**Workflow record: lattice parameter a of Mg3Zn3Cd2O8 (Cm) controlled by pressure**

Runs with PET-OMat-S in UPET 0.3.1 were made to find the pressure at which Mg3Zn3Cd2O8 (Cm) had a lattice parameter a of 22.032 Å, within 0.030 Å. Runs were possible only at the following settings: 0, 3, 6 and 12 GPa.

At 6 GPa, the first run gave 22.295 Å. The run left the value too high. As pressure usually shortens the lattice parameters, the setting was moved to 12 GPa, and the result was 22.041 Å. This value was accepted as within the tolerance, which ended the search.